Using PBE in the unnamed code, we seek the pressure for which the lattice parameter a of MnFe2Co2NiPdPt (R3m) comes to 2.6803 Å, allowing a tolerance of 0.0060 Å. Runs were possible at 0, 3, 6 and 12 GPa and at no other settings, which limits the question to these points.

At 0 GPa, the initial run gives 2.7013 Å. The value so far was too high. Because pressure usually shortens the lattice parameters, the next run used 6 GPa, which gave 2.6673 Å. A straight line through the last two runs reaches the target at about 3.7 GPa. The nearest available setting is 3 GPa, which gives 2.6833 Å. The result falls within the tolerance, which ends the search after three runs.

The following table summarizes each of the runs described above, listed in the order they were made.

| pressure (GPa) | a (Å) |
|---|---|
| 0 | 2.7013 |
| 6 | 2.6673 |
| 3 | 2.6833 |